The search covers 10 crystals that contain magnesium, and ends when a candidate with a minimum direct gap of 2.11 eV, within 0.08 eV, is found. Each G0W0@PBE calculation is done in ABINIT 10.8.3. All structures used here had previously been relaxed with PBE. The table below gives the known mean atomic mass of every candidate.

| candidate | structure | mean atomic mass (u) |
|---|---|---|
| CaMgAsI | Pmm2 | 67 |
| Mg3Te2Se | P3m1 | 68 |
| MgSe | rock salt | 52 |
| NaMgAs | P4/nmm | 41 |
| SrMg2Sb2 | P-3m1 | 76 |
| MgZn2O3 | P3m1 | 34 |
| SrMg2As2 | P-3m1 | 57 |
| SrMg2Bi2 | P-3m1 | 111 |
| CaMg2Bi2 | P-3m1 | 101 |
| SrMg2P2 | P-3m1 | 40 |

For crystals that contain magnesium, previous results suggest that the minimum direct gap is mostly smaller when the mean atomic mass is higher, and the candidates are chosen with this in mind.

The first calculation, for CaMg2Bi2, gives a minimum direct gap of 0.96 eV.

The result falls short of the target, so a crystal with a lower mean atomic mass is needed. CaMgAsI, with 67 u, gives 2.27 eV.

A linear estimate from the last two results points to a mean atomic mass of roughly 71 u. The closest remaining candidate is Mg3Te2Se, at 68 u, which gives 3.01 eV.

Contrary to the rule of thumb, Mg3Te2Se takes the value further from the target. Evidently the mean atomic mass is not the only factor. As the result is too high, the search moves to a higher mean atomic mass, choosing SrMg2Sb2 (76 u). This gives 2.15 eV.

This is the crystal that matches 2.11 eV, so the search finishes here.